Objective: the thickness of a film with (110) faces at which MgZnO2 (P4/mmm) has an electron affinity of 3.31 eV, to within 0.01 eV. Method: PBE+D3 as implemented in CP2K 2026.2. Structural relaxation was performed with PBEsol before the property calculations. Calculations are available only at the following settings: 4.2, 6.4, 8.5 and 10.6 Å.

The search starts at 8.5 Å, giving 3.34 eV. Since the value is too high and its dependence on the setting is unknown, a second point at 4.2 Å is calculated: 3.41 eV. Since the previous step increased the deviation, the next setting is 10.6 Å, on the other side, with 3.31 eV. This meets the target of 3.31 eV within tolerance, and the search stops.